Starting from 14 films with (110) faces, candidates were calculated one by one with PBEsol in the unnamed code to find one with a density of states near the Fermi level of 0.775 states/eV per atom, within 0.030 states/eV per atom. Earlier calculations had already given the mean nearest-neighbour distance for every candidate, as shown in the following table.

| candidate | crystal structure | film | mean nearest-neighbour distance (Å) |
|---|---|---|---|
| Al13Co6Ni3Ag2Ir6(110) | – | 8 Å, Ag at the surface | 2.45 |
| MnFe3(110) | P4/mmm | 7.8 Å | 2.38 |
| Pt5Si4Ge(110) | – | 8 Å, Ge at the surface | 2.36 |
| Fe(110) | bcc | 9.9 Å | 2.41 |
| Ta2CN(110) | Cmc2_1 | 12.4 Å | 2.16 |
| Al5Co2NiIr2(110) | P2/m | 5.3 Å | 2.42 |
| TiSi(110) | Pnma | 9.5 Å | 2.44 |
| Al13Co6Ni3Pt2Ir6(110) | – | 8 Å, Pt at the surface | 2.44 |
| Nb8Sn(110) | I4/mmm | 13.9 Å | 2.78 |
| TiAlCoRu(110) | F-43m | 6.3 Å | 2.47 |
| PtSi(110) | Pnma | 9.1 Å | 2.37 |
| Al13Co6Ni3Ir6Si2(110) | – | 8 Å, Si at the surface | 2.38 |
| AlPt5Si4(110) | – | 8 Å, Al at the surface | 2.36 |
| RuO2(110) | rutile | 6.3 Å | 1.91 |

Earlier results for films with (110) faces showed that those with a larger mean nearest-neighbour distance mostly had a higher density of states near the Fermi level. This guided the choice of candidates. The first candidate was Al13Co6Ni3Ag2Ir6(110), with a density of states near the Fermi level of 0.562 states/eV per atom. Since the value was too low, TiAlCoRu(110) was calculated next, as its mean nearest-neighbour distance of 2.47 Å was larger. The result was 0.780 states/eV per atom. The value was within the tolerance, so this crystal was taken as the result of the search.